# Screening of crystals of space group P3m1 that contain selenium for a target band gap

This record covers a search among 11 crystals of space group P3m1 that contain selenium for a band gap of 0.28 eV within 0.04 eV. The band gap of each candidate was calculated individually, using PBE in GPAW. The table below records the formation energy of each candidate, as obtained in earlier calculations.

<table>
<tr><th>candidate</th><th>formation energy (eV/atom)</th></tr>
<tr><td>Cd6Te2SeS3</td><td>-0.5525</td></tr>
<tr><td>Ge8Sn4Te8SeS3</td><td>-0.1945</td></tr>
<tr><td>Cd2HgTe2Se</td><td>-0.4034</td></tr>
<tr><td>Cd3Te2Se</td><td>-0.5039</td></tr>
<tr><td>HgPbSeS</td><td>-0.2972</td></tr>
<tr><td>BaCd2SeC</td><td>-0.0667</td></tr>
<tr><td>CdHgSeS</td><td>-0.4122</td></tr>
<tr><td>BeCd3Se2S2</td><td>-0.6129</td></tr>
<tr><td>SiPb3Se</td><td>0.0230</td></tr>
<tr><td>MgZn2Se3</td><td>-0.8821</td></tr>
<tr><td>ZnPbSe2</td><td>-0.4969</td></tr>
</table>

Among crystals of space group P3m1 that contain selenium, earlier data showed formation energy and band gap mostly moving in opposite directions: a higher formation energy usually meant a smaller band gap. Candidates were picked accordingly.

Run one was done for ZnPbSe2 and gave 0.74 eV.

With the result too high, the search moved to a higher formation energy: HgPbSeS (-0.2972 eV/atom), which gave 0.29 eV.

This crystal satisfied the criterion, and the search was closed.